Share of Zn replaced by Be and the entropy at 298 K of ZnS (zinc blende)

The aim was to find the share of Zn replaced by Be at which the entropy at 298 K of ZnS (zinc blende) reached 29 J/(K·mol of atoms), within 1 J/(K·mol of atoms). Each run was a PBEsol calculation in VASP 6.6.1. The calculations could be set up only at the following settings: 0, 25, 50, 75 and 100 %.

At 50 %, the first result was 22 J/(K·mol of atoms). The value fell short of the target, and one run alone gave no direction. A run at 25 % followed and gave 26 J/(K·mol of atoms). A linear estimate from the last two runs put the target at about 6 %, so the next run was at 0 %, the closest setting available. It gave 29 J/(K·mol of atoms). The result matched the target of 29 J/(K·mol of atoms) within the tolerance, and no further runs were made.